Which of the crystals of space group R3m that contain arsenic has the wanted minimum optical phonon frequency

Which of 11 crystals of space group R3m that contain arsenic has a minimum optical phonon frequency of 35.59 cm⁻¹, within 2.00 cm⁻¹? The minimum optical phonon frequency is calculated with PET-MAD-S 1.6 in UPET, one candidate at a time. For every candidate the mean atomic mass is known in advance:

| candidate | mean atomic mass (u) |
|---|---|
| NaAsNCl | 36.8 |
| Al5SbAs3P | 51.2 |
| AlIn3Sb3As | 101.5 |
| Al4AsP3 | 34.5 |
| AlGa2In2As5 | 77.1 |
| Ga4InAs3P2 | 68.0 |
| ZnSiAsP | 49.8 |
| AlGa4Sb3As2 | 82.1 |
| Ga4In3As7 | 82.0 |
| Al7AsP6 | 32.1 |
| Al5Sb2As2P | 55.9 |

Earlier results for crystals of space group R3m that contain arsenic suggest that a higher mean atomic mass usually comes with a lower minimum optical phonon frequency. The search uses this.

Starting with Ga4InAs3P2 gives 42.20 cm⁻¹. Since the value is too high, Ga4In3As7 is tried next for its higher mean atomic mass of 82.0 u. It gives 28.92 cm⁻¹. A straight line through the last two results puts the target at a mean atomic mass of about 75.0 u. AlGa2In2As5 comes nearest among those left, at 77.1 u, and gives 36.97 cm⁻¹. A match. Search finished after three runs.